Among 15 crystals that contain yttrium, one with a minimum direct gap of 3.471 eV, within 0.200 eV, is sought. Each candidate gets a separate HSE06@PBE calculation in GPAW 26.7.0. The crystal structures were relaxed beforehand with r2SCAN.

Known mean atomic masses of the candidates:

```
candidate	mean atomic mass (u)
YHO2 (Pmn2_1)	30.48
YZrNO2 (Pmma)	45.23
YAg3Br6 (Fm-3m)	89.19
YAl3O6 (C2/m)	26.58
YHfNO2 (Pmma)	62.68
Y2O3 (Pbcn)	45.16
KYSn2O6 (Fm-3m)	46.14
Sr2YSbO6 (Fm-3m)	48.19
La2Y2N3F3 (Pm)	55.46
YTaS4 (C2/c)	66.35
YAsO4 (I4_1/amd)	37.97
Ba2YNbO6 (Fm-3m)	55.25
Y2Si2O7 (C2/m)	31.45
YOF (P4/nmm)	41.30
YInSi2O7 (C2)	33.81
```

Earlier results for crystals that contain yttrium show that a higher mean atomic mass mostly goes with a smaller minimum direct gap. This guides the choice.

Candidate one is Sr2YSbO6, at 5.524 eV. The value exceeds the target, which points to a higher mean atomic mass. YTaS4, with 66.35 u, gives 1.683 eV. By a linear estimate from the last two results, the target lies near a mean atomic mass of 57.90 u. The closest candidate left is La2Y2N3F3 (55.46 u), which yields 3.314 eV. With this result, the crystal sought is found after three runs.